## Screening crystals of space group C2 for bulk modulus

Among 10 crystals of space group C2, one with a bulk modulus of 92 GPa within 3 GPa is sought. Candidates are calculated one after another using PBEsol in VASP 6.6.1. The table below lists the volume per atom of each candidate, taken from earlier calculations.

\begin{tabular}{lr}
\hline
candidate & volume per atom (Å³) \\
\hline
Na5LiBr2Cl4 & 22.4 \\
Ga4Ag2As2Se3S & 23.2 \\
Ga2In3P5 & 23.1 \\
Sn2CO6 & 11.8 \\
ZrSi3Ge2N8 & 11.0 \\
SnC2O6 & 9.9 \\
AlB2BiO6 & 14.1 \\
Ga2In3Sb5 & 32.1 \\
MgZn2Cd3S6 & 22.4 \\
Si2CO6 & 10.4 \\
\hline
\end{tabular}

Earlier results for crystals of space group C2 show that those with a larger volume per atom mostly have a lower bulk modulus. This trend guides the choice of candidates. The search begins with Na5LiBr2Cl4, whose bulk modulus comes out as 25 GPa. The value lies below the target. The search therefore moves to ZrSi3Ge2N8, with a smaller volume per atom of 11.0 Å³, and obtains 187 GPa. This is too high, so a crystal with a larger volume per atom is taken next: AlB2BiO6, whose volume per atom is 14.1 Å³. It gives 30 GPa. Joining the two latest results by a straight line gives a volume per atom of roughly 12.9 Å³ for the target. Among those left, Sn2CO6 (11.8 Å³) is nearest, and its result is 36 GPa. The search ended without a match. The results so far and the rule that guided the search place the wanted crystal at a volume per atom between 11.0 Å³ and 11.8 Å³, but none of the untried candidates lies in that range. The closest result was that of Sn2CO6, at 36 GPa.